## Finding the pressure that gives Zn2PI (R3m) a chosen volume per atom

At which pressure does the volume per atom of Zn2PI (R3m) reach 24.7 Å³, to within 0.1 Å³? Calculations with PET-MAD-S 1.6+D3(BJ) in UPET 0.3.1 are used to find out. A run may be requested at 0, 0.5, 1 and 1.5 GPa, but not at any other setting.

The first run, at 0 GPa, gives 25.0 Å³.
So far the result is too high. Given that pressure lowers the volume per atom, the setting on the side indicated is 1 GPa, and it yields 24.4 Å³.
From the last two runs, a linear estimate places the target near 0.50 GPa. The run at 0.5 GPa, the nearest available, yields 24.7 Å³.
That is close enough to the target to count, and the search ends here.

The following table summarises each run in turn, in the order in which the calculations were done.

| pressure (GPa) | volume per atom (Å³) |
|---|---|
| 0 | 25.0 |
| 1 | 24.4 |
| 0.5 | 24.7 |